Goal: a volume per atom of 15.91 Å³ (within 0.01 Å³) for La2O3 (P-3m1), reached by changing the strain along [0001] under uniaxial stress. Calculations were done with PBEsol in Quantum ESPRESSO. Runs were only possible at -3.6, -2.4, -1.2 and 0 %.

We started at -2.4 %, which gave 15.82 Å³. Because stretching a crystal usually gives it more volume and the last result was too low, the next setting followed directly: 0 %. Its run gave 16.01 Å³.

From a linear estimate through the last two runs, the target lay at about -1.3 %. We ran the nearest available setting, -1.2 %, and got 15.91 Å³. This was close enough to 15.91 Å³, which ended the search after three runs.